My question here is simple: what strain along [010] under uniaxial stress brings the uniaxial stress of SiGe3O8 (C2) to -0.55 GPa, give or take 0.07 GPa? To find out, I ran PBEsol calculations in VASP. The settings available to me were limited to -2, -1, +1 and +2 %.

At -2 %, the result is -0.70 GPa.

So far the value was too low. It is well established that more stretching needs more tensile stress, so the next setting to try was -1 %, and it gave -0.35 GPa.

Neither -2 % nor -1 % comes close enough, even though these neighbouring settings bracket the target of -0.55 GPa. Of the two, -2 % gets nearer, with -0.70 GPa. Drawing a straight line between their results, I estimate the target would be reached at about -1.6 %.